Which of these 11 films that contain aluminium has an electron affinity of 4.45 eV, to within 0.06 eV? To find out, we calculate the electron affinity for one candidate at a time, using PBE in VASP 6.6.1.

The following table gives one value per candidate: its band gap, as found in earlier calculations.

\begin{tabular}{lrrr}
\hline
candidate & crystal structure & film & band gap (eV) \\
\hline
AlN(110) & zinc blende & 9.3 Å & 2.57 \\
Sc2AlN3(10-10) & P-3m1 & 10.8 Å & 0.96 \\
AlInSbN3(100) & – & 10 Å, Sb at the surface & 1.85 \\
Al4SbAs2P(11-20) & – & 8 Å, Sb at the surface & 0.96 \\
Al2GaInN4(100) & I-4 & 9.2 Å & 0.47 \\
AlInCu2O4(10-10) & P-3m1 & 5.4 Å & 0.60 \\
YSc2Al2N5(100) & C2/m & 9.2 Å & 0.21 \\
AlTlAsP(010) & Pm & 6.2 Å & 0.63 \\
Sc3Al2GaN6(11-20) & – & 9 Å, Ga at the surface & 0.96 \\
Al5Ga2N7(11-20) & – & 11 Å, Ga at the surface & 2.57 \\
YAl3N4(11-20) & P3m1 & 4.9 Å & 1.56 \\
\hline
\end{tabular}

Let us use what is already known about films that contain aluminium. For these crystals, earlier results show that a larger band gap mostly comes with a smaller electron affinity, and this helps us decide which candidate to try.

1. Our first choice is AlN(110), and the calculation gives 3.08 eV.
2. Since the value is too low, a crystal with a smaller band gap is chosen next. This is Al4SbAs2P(11-20), with 0.96 eV, and it gives 4.20 eV.
3. Joining the last two results with a straight line points to a band gap near 0.60 eV. We choose AlInCu2O4(10-10), whose band gap of 0.60 eV is closest, and get 4.42 eV.

We can stop here: this crystal meets the target of 4.45 eV.